Screening of crystals that contain magnesium for a target band gap

Target: a band gap of 2.967 eV within 0.100 eV, among 13 crystals that contain magnesium. Each candidate was calculated individually with PBE using CP2K 2026.2. For each candidate, the formation energy is available from earlier calculations and is given in the following table.

| candidate | formation energy (eV/atom) |
|---|---|
| MgCu2Si2O6 (R-3) | −1.76 |
| MgZnW2O8 (P2) | −2.23 |
| MgVHg6 (P-6m2) | 0.13 |
| Mg2VInO6 (Cc) | −2.12 |
| Mg3SeS2 (I-4m2) | −1.31 |
| BaMgGe (P4/nmm) | −0.54 |
| MgCu5S6 (Cm) | −0.35 |
| Na4MgAu (I422) | −0.11 |
| Sr2MgNb2PbO9 (P-3m1) | −2.62 |
| MgZnCd4O6 (C2) | −1.26 |
| MgZn3Cd2O6 (C222) | −1.44 |
| Mg6Si2B (P-62m) | 0.15 |
| MgScBiSb (P4/nmm) | −0.37 |

The choice of candidates relied on earlier results for crystals that contain magnesium, in which the band gap is mostly smaller where the formation energy is higher.

The first candidate is MgZnCd4O6, with a band gap of 0.179 eV. The value lies below the target. Sr2MgNb2PbO9, whose formation energy is lower at −2.62 eV/atom, was calculated next and gives 2.908 eV. This crystal meets the criterion, and the search stops here.